### Choosing the thickness of a film with (11-20) faces that gives MgZnTe2 (P3m1) a target band gap

This search seeks the thickness of a film with (11-20) faces for which the band gap of MgZnTe2 (P3m1) equals 2.189 eV within 0.020 eV. All runs are PW91 calculations in GPAW. The geometries used here come from an earlier relaxation with PBE. Only the settings 6.7, 8.9, 11.2 and 13.4 Å are available for calculation.

At 6.7 Å, the first run yields 2.304 eV.

A value that is too high at the end of the range leaves only one direction open. This was the case for the first run. The next run used 11.2 Å. The calculation gave 2.015 eV.

The target lies between the results at 6.7 Å and 11.2 Å. The next run is at 8.9 Å, between the two, and gives 2.193 eV.

This result matches the target of 2.189 eV within the tolerance. The search ends here, after three runs.

The following table gives every run described above, in the order of execution.

| thickness (Å) | band gap (eV) |
|---|---|
| 6.7 | 2.304 |
| 11.2 | 2.015 |
| 8.9 | 2.193 |